Screening crystals of the Cu3Au type for a set value of lattice parameter a

The search concerns 13 crystals of the Cu3Au type. The aim is to find one with a lattice parameter a of 2.862 Å ± 0.080 Å, calculating the candidates one at a time with PBE in VASP. The mean atomic mass of each candidate is already known and is listed below.

| candidate | mean atomic mass (u) |
|---|---|
| Mg3W | 64.2 |
| SnTe3 | 125.4 |
| BeGa3 | 54.5 |
| Cs3W | 145.6 |
| NaHf3 | 139.6 |
| Os3Br | 162.6 |
| Mo3Bi | 124.2 |
| Si3Te | 53.0 |
| YB3 | 30.3 |
| MoH3 | 24.7 |
| Ba3Au | 152.2 |
| Nb3Pb | 121.5 |
| Al3Te | 52.1 |

Among crystals of the Cu3Au type, a higher mean atomic mass has mostly gone with a larger lattice parameter a in earlier results. The choice of candidates follows this.

The search starts with SnTe3, which gives 4.884 Å.

Since the value is too high, the search moves to a lower mean atomic mass. MoH3, with 24.7 u, gives 2.909 Å.

The search is complete. This crystal is the one that was looked for.